Finding the pressure that gives GeSn (zinc blende) a target volume per atom

The task is to find the pressure at which GeSn (zinc blende) has a volume per atom of 28.2 Å³, to within 0.1 Å³. The calculations use MACE-MPA-0 in MACE. Our choice is restricted to 0, 1, 2 and 4 GPa, because these are the only settings at which a run can be done.

At 0 GPa, the starting point, the result is 28.5 Å³. At this point the value is too high. Recall that pressure lowers the volume per atom. Following this, we move to 1 GPa, which gives 28.0 Å³. Here the search ends without a match. The results for 0 GPa and 1 GPa lie on either side of 28.2 Å³, and both are outside the tolerance. The better of the two is 1 GPa, at 28.0 Å³. Linear interpolation puts the target at about 0.6 GPa.